TaVSe4 (P-6m2): volume per atom against biaxial strain in the (0001) plane

We look for the biaxial strain in the (0001) plane at which TaVSe4 (P-6m2) has a volume per atom of 20.1 Å³. A deviation of up to 0.1 Å³ is accepted. Each run is a PBE+D3(BJ) calculation with VASP 6.6.1. The list of possible settings is fixed: -3, -2, -1 and 0 %. Runs at other settings are not possible.

Starting point: 0 %. This gives 20.4 Å³.

So far the result is too high. From physics, stretching a crystal usually gives it more volume. The next setting is chosen on the side this points to. -2 % gives 19.8 Å³.

The last two runs suggest, by a straight line, a setting of about -1.0 %. The closest we can use is -1 %. It gives 20.1 Å³.

This value is close enough to the target of 20.1 Å³. The search took three runs.